We seek, among 11 point defects in crystals that contain hafnium, one whose defect formation energy is 1.81 eV within 0.30 eV, calculating the defect formation energy of one candidate at a time with PET-OMat-S in UPET 0.3.1. Outward shift of the neighbours of the candidates, from earlier calculations:

| candidate | crystal structure | defect | mean outward shift of neighbours (Å) |
|---|---|---|---|
| Zr3HfC3N | R3m | Hf-on-Zr antisite (site 1 of 3), cell of 32 atoms | -0.01 |
| Zr2HfTi2N5 | C2/m | Ti vacancy, cell of 29 atoms | 0.12 |
| Hf4C3N | Pm-3m | Hf vacancy (next to 4 C and 2 N), cell of 31 atoms | 0.10 |
| Hf4CN3 | Pm-3m | C vacancy, cell of 31 atoms | 0.07 |
| HfC | I4/mmm | Hf vacancy, +1% biaxial strain in the (001) plane, cell of 31 atoms | 0.12 |
| Hf2Ta3Nb3C8 | Cm | C vacancy (site 5 of 8), cell of 31 atoms | 0.06 |
| Hf2Ti2CN3 | R-3m | N vacancy (next to 6 Ti), cell of 31 atoms | 0.11 |
| Zr4HfC2N3 | Cm | N vacancy (site 3 of 3), cell of 29 atoms | 0.07 |
| ZrHfSe4 | – | Hf vacancy, sheet, cell of 23 atoms | -0.13 |
| Hf4N3 | I4/mmm | N vacancy (site 2 of 2), cell of 34 atoms | 0.04 |
| Y3Hf3CoHg2 | Amm2 | Y-on-Hg antisite, cell of 27 atoms | 0.03 |

Earlier results for point defects in crystals that contain hafnium show that those with a larger outward shift of the neighbours mostly have a higher defect formation energy. This guides the choice among the candidates.

1. First candidate: the Y-on-Hg antisite in Y3Hf3CoHg2, with a defect formation energy of 1.29 eV.
2. Too low. Next candidate, larger in outward shift of the neighbours: the N vacancy in Hf4N3 (0.04 Å), with 0.11 eV.
3. Against the rule of thumb, the N vacancy in Hf4N3 moved the result away from the target. Outward shift of the neighbours alone does not decide, and the search goes on. Since the last result is too low, the next candidate has a larger outward shift of the neighbours: the C vacancy in Hf4CN3, at 0.07 Å, giving 1.91 eV.

The target is 1.81 eV, and this crystal meets it. Total: three runs.